We sought the share of Se replaced by S at which the mean nearest-neighbour distance of GaIn3Se4 (Pm) reaches 2.507 Å within 0.007 Å, using PET-OMat-S+D3(BJ) calculations in UPET. Calculations are available only at the following settings: 0, 25, 50, 75 and 100 %.

We began at 75 %, which yields 2.487 Å. The result is too low. Because one run does not reveal the trend, a further calculation at 25 % was carried out, giving 2.545 Å. The straight line through the last two points meets the target at roughly 58 %. We therefore ran 50 %, the nearest available setting, and obtained 2.507 Å. The result is within the tolerance, so no further runs were required.